Finding the biaxial strain in the (001) plane that gives In4SbAs3 (P-43m) a chosen density

Which biaxial strain in the (001) plane gives In4SbAs3 (P-43m) a density of 5.244 g/cm³, within 0.005 g/cm³? We answer this with MACE-MPA-0 calculations in MACE. Runs are available at 0, +1, +2 and +3 % and at no other setting, so the answer must be one of these.

Our first setting is 0 %. It gives 5.337 g/cm³. The value so far is too high. Since stretching a crystal usually lowers its density, we move to +1 %, which gives 5.303 g/cm³. A linear estimate from the last two runs points to about +2.7 %. We run at +3 %, the closest setting we have, and get 5.242 g/cm³. This result meets the target within the tolerance, and the search ends.

The following table gathers each of these runs in the sequence we performed them.

| strain (%) | density (g/cm³) |
|---|---|
| 0 | 5.337 |
| 1 | 5.303 |
| 3 | 5.242 |